The goal is a band gap of 0.587 eV, within 0.020 eV. The candidates are 9 crystals of space group Cm that contain selenium. We compute them one by one using LAK in VASP 6.6.1. The atoms were not relaxed in these runs. That step had been done before, with r2SCAN+D3(BJ). Before any run, we have the mean atomic mass of each candidate. It is listed below.

| candidate | mean atomic mass (u) |
|---|---|
| Mo4Se5S3 | 72.90 |
| Sb4Te4SeS | 110.85 |
| WMo2Se3S3 | 78.76 |
| Zr2HfSnSe8 | 92.62 |
| In2TeSe | 109.05 |
| Pt2Sn2SeS7 | 77.58 |
| Pt4TeSe4S3 | 110.00 |
| Mo4TeSe4S3 | 76.96 |
| BiSbTe2Se | 132.98 |

For crystals of space group Cm that contain selenium, a higher mean atomic mass mostly goes with a smaller band gap. That is what earlier results show. So it guides which candidate we pick.

The first candidate is Mo4TeSe4S3. Its band gap comes out at 0.685 eV.

Too high. We move to WMo2Se3S3, whose mean atomic mass is higher at 78.76 u. That gives 1.116 eV.

The rule of thumb fails for WMo2Se3S3. Its result is further from the target. The mean atomic mass is only part of the picture. To bring the value down I chose Pt4TeSe4S3, whose mean atomic mass of 110.00 u is higher. Its result is 0.000 eV.

Draw a straight line through the last two results. It puts the target at a mean atomic mass of about 93.57 u. Of the crystals left, Zr2HfSnSe8 comes nearest, at 92.62 u. It gives 0.591 eV.

That result falls inside the tolerance. The search ends here with this crystal, after four runs.